### Screening films with (001) faces for a target ionisation energy

Here the question is which of 11 films with (001) faces reaches an ionisation energy of 6.45 eV, give or take 0.10 eV. The ionisation energy is computed for one candidate at a time, with PBE in GPAW. Earlier calculations provide the mean nearest-neighbour distance of all candidates, listed here.

```
candidate     crystal structure    film  mean nearest-neighbour distance (Å)
MgC2(001)                I4/mmm  14.1 Å                                 1.57
CsCl(001)             rock salt  14.2 Å                                 3.50
ZnP2O6(001)                C2/c   4.7 Å                                 1.58
MgGeO3(001)                C2/m  11.8 Å                                 1.89
PtSiS(001)                P2_13   5.8 Å                                 2.25
AlGaS3(001)                C2/m  13.8 Å                                 2.30
AlPO4(001)                 P2_1   9.0 Å                                 1.58
AgCl(001)             rock salt  16.9 Å                                 2.79
SrI2(001)                  Pnma   4.3 Å                                 3.19
MgF2(001)                  Pa-3   5.0 Å                                 1.94
CsAlBr4(001)               Pnma  15.4 Å                                 2.58
```

Earlier results for films with (001) faces show that those with a larger mean nearest-neighbour distance mostly have a lower ionisation energy, and we use this to guide the choice.

1. Starting with ZnP2O6(001), we obtain 8.24 eV.
2. Because the last result is too high, the next choice is AgCl(001), a crystal with a larger mean nearest-neighbour distance (2.79 Å). It gives 5.55 eV.
3. We next take AlGaS3(001), whose mean nearest-neighbour distance of 2.30 Å is closest to the linear estimate of 2.39 Å from the last two results. It gives 6.49 eV.

The result is within the tolerance, so this is the crystal we were looking for.